Using r2SCAN in VASP, we calculate the band gap of 12 crystals that contain lithium one by one until one reaches 5.3 eV within 0.2 eV.

Earlier calculations give the following formation energy for the candidates:

```
candidate           formation energy (eV/atom)
LiNbSe3 (C2/m)                          -0.960
Cs2LiYCl6 (Fm-3m)                       -2.458
Li2AlGaSe4 (I-4)                        -1.172
LiHgO (P4/mmm)                          -0.958
LiAg3 (P6_3/mmc)                        -0.122
Li2MoGeO6 (R-3)                         -2.116
LiGa2Pd (Pm-3m)                         -0.467
Li8GeSnO8 (Amm2)                        -2.131
Li3Cu5O4 (C2)                           -1.026
NaLiSe2 (P-6m2)                         -0.991
Li6BrClO2 (P4/mmm)                      -1.981
LiIn (Fd-3m)                            -0.373
```

Among crystals that contain lithium, a higher formation energy has mostly gone with a smaller band gap in earlier results, and the choice follows this.

The first calculation, for LiIn, gives 0.0 eV.

Since the value is too low, we pick Cs2LiYCl6, whose formation energy is lower at -2.458 eV/atom. The result is 5.5 eV.

This crystal fits the target within tolerance, so the search stops here.